The aim was to find which of 13 crystals that contain platinum has a Debye temperature of 370 K to within 4 K. Candidates were calculated one after another with LAMMPS 22 Jul 2025 at the EAM level.

Earlier calculations provide the volume per atom for every candidate. These values are given below.

```
candidate,structure,volume per atom (Å³)
FeCo2Pt,Pmmm,11.81
Al4Pt,I4/mmm,15.78
NiCu2Pt,P4/mmm,11.69
FeCo6Pt7,P4/mmm,12.87
Co2NiPt,C2/m,11.73
Ni2PdPt2,Cm,13.18
Co4NiPt2,C2/m,12.08
Co3Ni7PdPt,Pmmm,11.59
Fe6CoNi2Pd2Pt,Cm,12.24
Co3Ni4Pt,P2/m,11.26
FeNiPt2,Pmmm,12.72
AgAu2Pt,P-6m2,16.50
Ni2PdPt,P2/m,12.83
```

Earlier results for crystals that contain platinum show that those with a larger volume per atom mostly have a lower Debye temperature. This trend was used to guide the choice of candidates.

Initially, Co4NiPt2 was calculated, and its Debye temperature was found to be 300 K. The result lay below the target. Accordingly, a candidate with a smaller volume per atom was selected, namely Co3Ni4Pt (11.26 Å³), which gave 371 K. Since this result lies within the tolerance, the search was concluded with this crystal.